Searching among crystals that contain scandium for a crystal with a chosen band gap

Target for this search: a band gap of 0.40 eV, within 0.10 eV, among 13 crystals that contain scandium. Candidates are calculated in turn with r2SCAN in VASP 6.6.1. Listed here is volume per atom for the candidates, as found in earlier calculations.

```
candidate             volume per atom (Å³)
Sc6VTe2 (P-62m)                      22.80
Sc2HfNbAg4 (Pmm2)                    18.92
ScAlIn2N4 (P3m1)                     14.03
KScPb2O6 (Amm2)                      15.28
ScV2GaO8 (P-1)                       10.22
Ba2ScBiO6 (Fm-3m)                    14.80
LaScCu2Te2O2 (P4mm)                  18.74
Sc2AlGaO6 (P-6m2)                    10.74
Sc6Al3Ga2InN12 (P-1)                 10.45
Y3Sc2Ga3N8 (Cm)                      12.77
ScGa2InO6 (Imm2)                     11.36
ScNi3 (Cu3Au type)                   12.45
YScAl2N4 (Cm)                        10.99
```

For crystals that contain scandium, earlier results indicate that band gap mostly falls where volume per atom is larger. The search uses this to pick candidates.

Starting with ScGa2InO6, the calculation gives 2.93 eV. Too high. Next is LaScCu2Te2O2, whose volume per atom of 18.74 Å³ is larger, with a result of 0.56 eV. Joining the last two results by a straight line gives a volume per atom of about 19.24 Å³. Sc2HfNbAg4, with 18.92 Å³, is nearest among those left and yields 0.00 eV. After three runs, the search has not found the wanted crystal. The results so far, together with the rule that guided the search, place its volume per atom between 18.74 Å³ and 18.92 Å³, yet none of the untried candidates falls in that range. The closest result came from LaScCu2Te2O2, with 0.56 eV.